# MgCu4Sn (F-43m): locating a target uniaxial stress as a function of strain along [110] under uniaxial stress

A target uniaxial stress of 1.7 GPa for MgCu4Sn (F-43m), within 0.3 GPa, is approached by varying the strain along [110] under uniaxial stress, with each run computed using r2SCAN in VASP 6.6.1. The accessible settings were limited to -2, -1, +1 and +2 %, and no intermediate values were considered.

The first run, at +2 %, gives 3.3 GPa. The current value was too high. Given that more stretching needs more tensile stress, a run at +1 % was carried out, and 1.6 GPa was found. The target of 1.7 GPa is thus met within the tolerance, and no further runs were required.